We want to find the strain along [100] under uniaxial stress at which SrHfTiPbO6 (Pmm2) has a minimum direct gap of 2.688 eV, to within 0.006 eV, using LDA in GPAW. The crystal structures used here had been relaxed beforehand with PBEsol. The settings open to us are -3.6, -2.4, -1.2 and 0 %, and no runs are possible in between.

The search begins at 0 %, where the value is 2.818 eV. The first run used the setting at the very end of the range, and its result came out too high. That leaves only the settings on one side of it, so the next run used -2.4 %, which gave 2.749 eV. Fitting a straight line through the two most recent results gives about -4.5 %, and the nearest setting, -3.6 %, yields 2.689 eV. This lies within the tolerance of the target, so the search ends here, after three runs.

Taken together, the calculations above make up the following sequence of runs.

| strain (%) | minimum direct gap (eV) |
|---|---|
| 0 | 2.818 |
| -2.4 | 2.749 |
| -3.6 | 2.689 |